The aim is to find the biaxial strain in the (110) plane at which the band gap of GaAs (zinc blende) reaches 0.30 eV, within 0.01 eV. Calculations with PBE in Elk are used. Before the calculations, each structure was relaxed with PBEsol. The available settings are limited to -2, -1, 0 and +1 %.

A first run at 0 % gives 0.49 eV. The value is too high. With a single run the direction is unclear, so a second run is made at +1 %. It gives 0.31 eV. With the target of 0.30 eV met within tolerance, no further run is needed. The search took two runs.